The task is to find the thickness of a film with (11-20) faces at which Mg2PBr (R3m) has a minimum direct gap of 0.79 eV, to within 0.07 eV. Each run uses PBE in GPAW with local orbitals. Runs can only be done at 4.2, 8.5, 12.7 and 16.9 Å. Nothing in between is available.

The search begins at 8.5 Å, with a result of 1.25 eV.

Too high so far, and one run alone gives no direction. At 12.7 Å, the second run yields 0.98 eV.

Right direction, but too short a step. The run at 16.9 Å, further on, yields 0.79 eV.

This meets the tolerance, which ends the search after three runs.